### Selecting from crystals that contain oxygen on the basis of reflectance at 589 nm

Using VASP at the r2SCAN level, we calculate the reflectance at 589 nm of 10 crystals that contain oxygen one at a time until a value of 27.9 %, within 0.2 %, is found.

Previously computed values of the minimum direct gap are collected for all candidates in the following table.

| candidate | structure | minimum direct gap (eV) |
|---|---|---|
| Ba3PdO4 | I4/mmm | 2.5 |
| Ca3SiO | Pm-3m | 0.2 |
| LaYAl2O6 | P4/mmm | 4.1 |
| BaSrAs2O6 | Cm | 2.2 |
| CaWO4 | I4_1/a | 4.5 |
| LaAl2BiO6 | P-3m1 | 3.0 |
| SiPb6O8 | F-43m | 2.8 |
| TaNbAl2O8 | P2 | 4.0 |
| La2ScAlO6 | R-3 | 5.0 |
| Sc2TaNbO8 | P2 | 4.2 |

The choice of candidates is guided by the observation, from earlier results for crystals that contain oxygen, that a larger minimum direct gap tends to coincide with a lower reflectance at 589 nm.

1. The initial calculation, for SiPb6O8, returns a reflectance at 589 nm of 16.4 %.
2. As this falls short of the target, a crystal with a smaller minimum direct gap is chosen next: Ca3SiO, with 0.2 eV, which gives 27.8 %.

The target is met by Ca3SiO, at 27.8 %, after two runs.